At which strain along [001] under uniaxial stress does the transverse strain of Ti2SiGe3 (C2) reach −0.245 %, within 0.020 %? Calculations with r2SCAN in GPAW answer this. Runs are possible only at -1, -0.5, +0.5 and +1 %.

Starting at −0.5 % yields 0.123 %. Next is +0.5 %, chosen because a crystal that is stretched in one direction usually shrinks across it and the value so far is too high. It gives −0.118 %.

By a linear estimate, the target lies at about +1.03 %. Running at the nearest setting, +1 %, yields −0.232 %. This falls within the tolerance, so the search for −0.245 % ends with three runs.